## Finding the biaxial strain in the (001) plane that gives TaNb3AsP3 (Cm) a chosen volume per atom

For TaNb3AsP3 (Cm), the question is which biaxial strain in the (001) plane brings the volume per atom to 16.106 Å³ within 0.030 Å³. Calculations with PBEsol in GPAW 26.7.0 were used to find out. Only a fixed set of settings was available for the calculations, namely 0, +1, +2 and +3 %, so the answer has to be one of these.

Starting at 0 % gives a value of 15.925 Å³. It is known that stretching a crystal usually gives it more volume. As the result up to this point was too low, this pointed towards +1 %, which gave 16.112 Å³. This is close enough to 16.106 Å³ to meet the tolerance, and so the search ended.